Question: at which pressure does the mean nearest-neighbour distance of CdTe (wurtzite) reach 2.802 Å, within 0.002 Å? Calculations with PET-OMat-S+D3(BJ) in UPET 0.3.1 answer it. Calculations can be done at 0, 0.5, 1 and 1.5 GPa and at no other settings.

The search starts at 0 GPa, which gives 2.825 Å. The current result is too high. This points to 1 GPa, because pressure usually brings the atoms closer together, and the run at 1 GPa gives 2.803 Å. This meets the target of 2.802 Å within tolerance, and no further runs are needed.